Setting the work function of TiTa2C3 (Immm) by means of the thickness of a film with (001) faces

The question here is at which thickness of a film with (001) faces the work function of TiTa2C3 (Immm) reaches 4.12 eV, within 0.01 eV. I answered it with PBE calculations in VASP 6.6.1. Only a fixed set of settings could be run, namely 4.7, 9.4, 14.1 and 18.8 Å.

The first run, at 4.7 Å, gave 4.18 eV. Since the first result, taken at the outermost setting, was too high, only one direction was left to explore. The next run used 9.4 Å and returned 4.12 eV. This is within the tolerance, so the search ended there after two runs.